Among 12 crystals that contain silver, a crystal with a longitudinal speed of sound of 5.9 km/s within 0.1 km/s is sought. The candidates are calculated one after another with PBEsol in VASP.

For each candidate, the volume per atom obtained in earlier calculations is given in the table below.

```
candidate           volume per atom (Å³)
BeAgSb (P6_3mc)                     19.2
CuAg3Br4 (P-43m)                    26.9
CuAg (Pmmn)                         14.2
BeAg2SnS4 (I-42m)                   20.5
AlGa2Ag3S6 (P31c)                   18.2
Ag2AuPd (P-6m2)                     16.2
AgRu3 (Cu3Au type)                  14.1
GaAgHg2Se4 (I-42m)                  26.6
InAg3 (Pmm2)                        17.8
AlAgSe2 (I-42d)                     24.1
Zr2NiAg (P4/mmm)                    17.4
Ag2HgSnSe4 (I-42m)                  27.4
```

For crystals that contain silver, it is known from earlier results that the longitudinal speed of sound is mostly lower where the volume per atom is larger. This relation served as a guide in the search.

1. The first crystal examined is BeAg2SnS4, and its longitudinal speed of sound is 4.6 km/s.
2. The result lies below the target. Accordingly, AgRu3, whose volume per atom of 14.1 Å³ is smaller, is calculated next and gives 5.9 km/s.

This crystal is therefore the one that was sought, and the search was concluded after two runs.